Sought: which of 12 crystals of space group R-3m has a transverse speed of sound of 1.6 km/s, within 0.1 km/s. The transverse speed of sound is calculated with PET-OMat-S in UPET, one candidate at a time. Known mean nearest-neighbour distance of the candidates, from previous calculations:

| candidate | mean nearest-neighbour distance (Å) |
|---|---|
| Mg4SnSe3S2 | 2.73 |
| LiAlS2 | 2.48 |
| InBiN2 | 2.43 |
| Sc5Ga2N7 | 2.22 |
| Co4RuSi10 | 2.32 |
| ZrFe6Ge4 | 2.50 |
| Rh4PbAs | 2.49 |
| Ti2SiC | 2.27 |
| Ta2Nb2WSi5 | 2.56 |
| MnW3 | 2.70 |
| Al2NiCu5 | 2.50 |
| Pt4GeSe5 | 2.65 |

The choice was guided by earlier results for crystals of space group R-3m: where the mean nearest-neighbour distance is larger, the transverse speed of sound is mostly lower.

1. A first calculation, for ZrFe6Ge4, gives 2.7 km/s.
2. To bring the result down, Pt4GeSe5 is calculated next, with a larger mean nearest-neighbour distance of 2.65 Å. It gives 1.6 km/s.

The search is complete after two runs: Pt4GeSe5 gives 1.6 km/s.